### The pressure at which SnSb2O4 (R-3m) reaches a given density

To find the pressure at which SnSb2O4 (R-3m) has a density of 6.574 g/cm³ (within 0.010 g/cm³), calculations were run with PBE+D3(BJ) using the unnamed code. Calculations exist at 0, 0.5, 1 and 2 GPa. Settings in between were not run.

At 0 GPa, the first calculation gives 6.345 g/cm³. The current value is too low, and pressure raises the density. The search therefore moves to 1 GPa, which gives 6.455 g/cm³.

From a straight line through the last two points, the target lies at about 2.08 GPa. The run at 2 GPa, which is closest to that, gives 6.575 g/cm³. This is within the tolerance, and the search ends after three runs.